Target band gap of Si2PbC3 (Imm2): scan over strain along [010] under uniaxial stress

We searched for the strain along [010] under uniaxial stress that brought the band gap of Si2PbC3 (Imm2) to 0.671 eV, within 0.020 eV, using PBE calculations in GPAW. Runs could be carried out only at 0, +0.8, +1.6 and +2.4 %.

A first run was made at 0 %. It gave 0.803 eV. The opening run sat at one end of the range of settings, and its result was too high. That left settings on one side only, and the run at +0.8 % that followed gave 0.720 eV.

A linear estimate from the last two runs put the target at about +1.27 %, so we ran at +1.6 %, the closest setting available. It gave 0.637 eV. No setting met the requirement. The neighbouring settings +0.8 % and +1.6 % gave results on either side of 0.671 eV, and both were outside the tolerance. +1.6 % came closest, at 0.637 eV, and linear interpolation placed the target at roughly +1.27 %.